Finding the pressure that gives La2V2O9 (C2/m) its target mean nearest-neighbour distance

The question for La2V2O9 (C2/m) is at which pressure its mean nearest-neighbour distance reaches 1.9063 Å, within 0.0010 Å. We answer it with PBEsol calculations in VASP 6.6.1. We can run the calculations at 0, 2.5, 5, 7.5 and 10 GPa and at no other settings.

Our first run is at 7.5 GPa. It comes out at 1.8959 Å.

So far the result is too low. We know that pressure usually brings the atoms closer together, so that points to 5 GPa as the next setting. It gives 1.9006 Å.

The straight line through the two most recent runs hits the target around 2.0 GPa. At 2.5 GPa, the nearest available setting, we get 1.9058 Å.

The search ends here, since this is within the tolerance. Total: three runs.

For reference, here are all the runs described above, in the order they were made:

```json
[
  {"pressure (GPa)": 7.5, "mean nearest-neighbour distance (Å)": 1.8959},
  {"pressure (GPa)": 5, "mean nearest-neighbour distance (Å)": 1.9006},
  {"pressure (GPa)": 2.5, "mean nearest-neighbour distance (Å)": 1.9058}
]
```